Which of 15 crystals of space group Fm-3m has a mean nearest-neighbour distance of 2.987 Å, within 0.040 Å? The candidates were calculated one at a time with r2SCAN in VASP to answer this.

Known values of the mean atomic mass for all candidates are collected in the following table.

```
candidate   mean atomic mass (u)
Na3ScF6                     22.8
TiVF6                       26.6
ScTaSn2O6                   55.9
Ba2BiAsO6                   65.5
Rb3Sb                       94.5
FeSi3                       35.0
Sr2TiRuO6                   42.0
Ba2TaSbO6                   67.3
Ag3Pb                      132.7
Cs2RbBiF6                   67.4
NaLaZr2O6                   44.0
CsRbCd2Br6                  92.3
CdAu3                      175.8
Ba2FeMoO6                   52.2
Cs3SbBr6                   100.0
```

Since earlier results for crystals of space group Fm-3m mostly pair a higher mean atomic mass with a larger mean nearest-neighbour distance, candidates were chosen with this in mind. The first candidate is ScTaSn2O6, whose mean nearest-neighbour distance comes out as 2.168 Å. To raise the value, the search moves to a higher mean atomic mass and takes Ag3Pb (132.7 u), which gives 2.969 Å. This is the crystal that was sought, and the search ends here.